At which strain along [010] under uniaxial stress does the volume per atom of Si3Ge13 (Cm) come to 23.783 Å³? The answer is found by calculations with GFN1-xTB in tblite 0.8.0. A deviation of up to 0.008 Å³ is accepted. Calculations are restricted to the settings -1.5, -1, -0.5 and 0 %.

Run one uses -1.5 %. It yields 23.728 Å³.

The value so far is too low. Since stretching a crystal usually gives it more volume, the next setting is taken from the side this points to. That setting is -1 %. It gives 23.783 Å³.

The target of 23.783 Å³ is reached within the tolerance. The search stops after two runs.